Among 12 crystals that contain cobalt, which reaches a Young's modulus of 300 GPa to within 6 GPa? UPET calculations with PET-OMat-S, one candidate at a time, will tell. Earlier calculations give the following volumes per atom for the candidates.

```
candidate,volume per atom (Å³)
FeCo2Ni (I4/mmm),11.050
CoAgSiGe (Pmc2_1),15.207
Co3Ag (Pmmn),12.688
TiAlCoRh (P4mm),13.462
Cd3CoAgPd3 (P4mm),17.091
In2CoAuSn6 (C2),24.364
Mn2FeCoNi10Pd2 (I4/mmm),11.791
CoNi2B3 (Amm2),7.950
Co3CuAg2Sn2 (Pmm2),15.257
Co2NiPd2Si10 (Immm),14.137
CoNiPdWSi8 (R3m),14.497
MnFe3Co2 (P4/mmm),11.350
```

Guide for the choice: in earlier results for crystals that contain cobalt, the Young's modulus was mostly lower where the volume per atom was larger. First run: Mn2FeCoNi10Pd2, giving 220 GPa. Since that is too low, CoNi2B3, with a smaller volume per atom of 7.950 Å³, is next. Result: 302 GPa. This crystal is the one sought, and the search ends here.